We want the biaxial strain in the (001) plane at which BAs (zinc blende) has a volume per atom of 13.52 Å³, give or take 0.05 Å³. The runs below use LDA in CP2K. The settings available are -1.5, 0, +1.5 and +3 %. No other values can be run.

The first run, at +3 %, gives 13.83 Å³. The value so far is too high. Since stretching a crystal usually gives it more volume, the next setting to try is 0 %, and that gives 13.23 Å³. A straight line through the last two runs reaches the target at about +1.4 %. The nearest available setting is +1.5 %, which gives 13.53 Å³. The result is within the tolerance around the target, which ends the search after three runs.